### Finding the thickness of a hydrogen-capped film with (0001) faces that sets the band gap of Si (P6_3/mmc)

For Si (P6_3/mmc), we search for the thickness of a hydrogen-capped film with (0001) faces that gives a band gap of 0.660 eV within 0.010 eV. The runs use PBE in Quantum ESPRESSO 7.5. Calculations are available only at 9.5, 12.7, 15.9 and 19.1 Å.

A first run at 19.1 Å yields 0.612 eV. The search began at an end of the available settings. That result falls short of the target. The next candidate is 12.7 Å, on the only side left. It yields 0.751 eV. Runs at 12.7 Å and 19.1 Å bracket the target. We try 15.9 Å, between them, and obtain 0.666 eV. The tolerance is met, and the search ends here.